### Target mean nearest-neighbour distance of TiGe2 (Immm): scan over thickness of a film with (010) faces

The mean nearest-neighbour distance of TiGe2 (Immm) was to be brought to 2.68 Å, within 0.01 Å, by choice of the thickness of a film with (010) faces. The runs used PBEsol in GPAW. No runs were possible between or beyond the listed settings, which were 3.5, 5.3, 7 and 8.8 Å.

The first run, at 8.8 Å, gave 2.71 Å. After the first run at an extreme setting gave a value that was too high, the search was limited to settings on one side. The result for 5.3 Å was 2.68 Å. This was close enough to 2.68 Å, and the search was closed after two runs.